We ask at which biaxial strain in the (0001) plane the mean nearest-neighbour distance of LaGa2 (P6/mmm) reaches 2.7643 Å, within 0.0020 Å, and answer this with calculations using revPBE+D3(BJ) in CP2K 2026.2. Runs are available at -0.5, 0, +0.5 and +1 % and at no other settings.

At 0 %, the first calculation yields 2.7502 Å. The value so far is too low. Since stretching a crystal usually moves its atoms apart, the search moves to +0.5 %, which gives 2.7597 Å. Still short of the target after a step in the right direction, the search proceeds to +1 % and finds 2.7692 Å. The search ends without a match. Settings +0.5 % and +1 % bracket the target of 2.7643 Å, yet both miss it by more than the tolerance. The nearer result belongs to +0.5 %, at 2.7597 Å, and a straight line through the two results crosses the target at about +0.74 %.

The following table collects each run in turn, from first to last.

| strain (%) | mean nearest-neighbour distance (Å) |
|---|---|
| 0 | 2.7502 |
| 0.5 | 2.7597 |
| 1 | 2.7692 |